Among 12 crystals of four elements, one with a maximum zone-centre phonon frequency without LO shift of 745.27 cm⁻¹ to within 20.00 cm⁻¹ is sought. Candidates are calculated one after another, using SevenNet-l3i5 in SevenNet. For each candidate, the volume per atom from earlier calculations is given in the following table.

| candidate | structure | volume per atom (Å³) |
|---|---|---|
| VMo2Si2N5 | R3m | 8.918 |
| MgHfZn3O6 | R3m | 12.270 |
| Ni2Pd2SiGe | P-6 | 13.264 |
| Hg5TeSe2S2 | Imm2 | 30.346 |
| KLaIrO4 | I4mm | 14.275 |
| TaRuSn2O6 | Fm-3m | 13.027 |
| GaHgSbTe | R3m | 33.182 |
| Sc2ZnPbO6 | P-6m2 | 13.001 |
| TaAuPb2O6 | Fm-3m | 14.384 |
| Sc2GaInSe6 | R3 | 25.147 |
| Na2TaNbO6 | P4/m | 12.379 |
| MgTiGeO5 | Amm2 | 11.408 |

For crystals of four elements, earlier results indicate that the maximum zone-centre phonon frequency without LO shift is mostly lower where the volume per atom is larger. This trend is used to select the next candidate. For the first candidate, MgHfZn3O6, the maximum zone-centre phonon frequency without LO shift comes out as 613.41 cm⁻¹. This is below the target, so a crystal with a smaller volume per atom is taken next: VMo2Si2N5, with a volume per atom of 8.918 Å³. It gives 851.82 cm⁻¹. From the last two results, a linear estimate locates the target at a volume per atom of about 10.416 Å³. MgTiGeO5, at 11.408 Å³, is the closest candidate left and gives 763.45 cm⁻¹. The result agrees with the target of 745.27 cm⁻¹ within the tolerance, and this crystal is therefore the one that was sought.